The aim is to find, among 12 crystals of space group Pm, one with a minimum direct gap of 1.33 eV, within 0.10 eV. Candidates are calculated one by one with LDA in GPAW. The crystal structures were relaxed beforehand with r2SCAN. The mean atomic mass is already known for every candidate:

```
candidate    mean atomic mass (u)
TiSi2GeO8                   25.39
ZnCd4HgTe6                 123.43
YGaIn2N4                    55.54
Al3Ga2InP6                  43.42
Al3Ga2InSb6                 88.81
ZrHf2SiO8                   50.36
Al2GaInP4                   45.30
ScAlGa2N4                   33.43
Al3Ga2InN6                  34.94
Rb4ZnHgCl8                  63.67
Al3Ga2InAs6                 65.40
Pb2TeSe                    155.24
```

For crystals of space group Pm, earlier results show mean atomic mass and minimum direct gap mostly moving in opposite directions. A higher mean atomic mass therefore points to a smaller minimum direct gap. The first run, on Al3Ga2InP6, yields 1.44 eV. This is too high, so the next candidate has a higher mean atomic mass: Al2GaInP4, at 45.30 u. It gives 1.38 eV. This crystal fits the target, and no further candidates are needed.